Using CP2K with PBE, we determined which pressure brings the lattice parameter a of NiRuSi4 (R-3m) to 3.91 Å, allowing a deviation of 0.01 Å. Runs are available at 0, 2.5, 5 and 7.5 GPa and at no other settings.

We began at 2.5 GPa, which yields 3.88 Å. Because pressure usually shortens the lattice parameters, a result that is too low points towards 0 GPa. The calculation at that setting gives 3.90 Å. This meets the target within the tolerance, and the search is therefore complete.